### Dependence of the density of MnCoGe (P6_3/mmc) on biaxial strain in the (0001) plane

The aim is the biaxial strain in the (0001) plane that brings the density of MnCoGe (P6_3/mmc) to 8.294 g/cm³ within 0.010 g/cm³. The calculations use SevenNet-l3i5 in SevenNet. Calculations are available only at 0, +0.8, +1.6 and +2.4 %.

The calculation at 0 %, the starting point, gives 8.391 g/cm³. It is known that stretching a crystal usually lowers its density. As the result was too high, the search moved to +1.6 % and obtained 8.199 g/cm³. A straight line through the two most recent points meets the target near +0.81 %. The run at +0.8 %, the nearest possible setting, yields 8.298 g/cm³. The target of 8.294 g/cm³ is thus met within the tolerance, and the search stops here.